# Search among crystals that contain selenium for a set volume per atom

Target: a volume per atom of 29.79 Å³, within 0.40 Å³, for one of 12 crystals that contain selenium. Calculations are done one at a time with r2SCAN in GPAW.

Known mean atomic masses of the candidates:

| candidate | mean atomic mass (u) |
|---|---|
| ZnPbTeSe (P3m1) | 119.79 |
| Na3PSe4 (I-43m) | 51.98 |
| Hg2TeSe (P3m1) | 151.94 |
| AlAuSe2 (R3m) | 95.47 |
| GeSeS (I2_12_12_1) | 61.22 |
| Tl3Se3N (R3m) | 123.44 |
| MgZnSeS (P3m1) | 50.18 |
| MgScSe2I (I-4m2) | 70.82 |
| Sn2TeSe (R-3m) | 111.00 |
| ZnCdSeS (Pmc2_1) | 72.21 |
| LiInSe2 (P-4m2) | 69.93 |
| Pb2SeS (P4/mmm) | 131.36 |

Choice of candidate uses a trend from earlier results: among crystals that contain selenium, those with a higher mean atomic mass mostly have a larger volume per atom.

First candidate: Hg2TeSe, with a volume per atom of 32.70 Å³.

The result is above target. Next comes ZnPbTeSe, whose mean atomic mass is lower at 119.79 u, and it gives 32.62 Å³.

To bring the value down, AlAuSe2 is chosen (mean atomic mass 95.47 u, lower). Result: 25.88 Å³.

By a straight-line estimate the target lies at a mean atomic mass of about 109.58 u. Next is Sn2TeSe (111.00 u), the closest left: 29.54 Å³.

This crystal fits the target, and the search ends after four runs.